## Pressure needed for a chosen band gap in ScAl2InN4 (P3m1)

We look for the pressure at which ScAl2InN4 (P3m1) has a band gap of 1.651 eV. A deviation of up to 0.005 eV is accepted. Each run is a PBE calculation with SIESTA 5.4.2. The list of possible settings is fixed: 0, 1.5, 3 and 4.5 GPa. Runs at other settings are not possible.

Run 1 is at 0 GPa and gives 1.555 eV. Run one sat at the edge of the available settings. The value it gave was too low. So the search can only move one way from here. Next up is 1.5 GPa, which gives 1.586 eV.

The last two runs suggest, by a straight line, a setting of about 4.6 GPa. The closest we can use is 4.5 GPa. It gives 1.649 eV. The result falls within the tolerance. The search is done, with three runs in total.